The question is which of 8 crystals of space group Pna2_1 has a minimum direct gap of 6.2 eV, within 0.1 eV. I calculated the minimum direct gap one candidate at a time with HSE06@PBE in GPAW. The structures were relaxed beforehand with LDA, not with the method used for these values. The mean atomic mass is already known for every candidate, as listed below.

\begin{tabular}{lr}
\hline
candidate & mean atomic mass (u) \\
\hline
ZnGeN2 & 42 \\
LiGaO2 & 27 \\
MoO3 & 36 \\
MgSiP2 & 29 \\
MgSiN2 & 20 \\
MgGeN2 & 31 \\
MgSiAs2 & 51 \\
NaNbO3 & 33 \\
\hline
\end{tabular}

I chose the next candidate using a trend from earlier results: for crystals of space group Pna2_1, a higher mean atomic mass mostly means a smaller minimum direct gap.

The first candidate is MgGeN2, and its minimum direct gap comes out as 4.3 eV. The value is too low, so MgSiN2 is tried next for its lower mean atomic mass of 20 u. It gives 6.2 eV. This is the one, and the search ends here.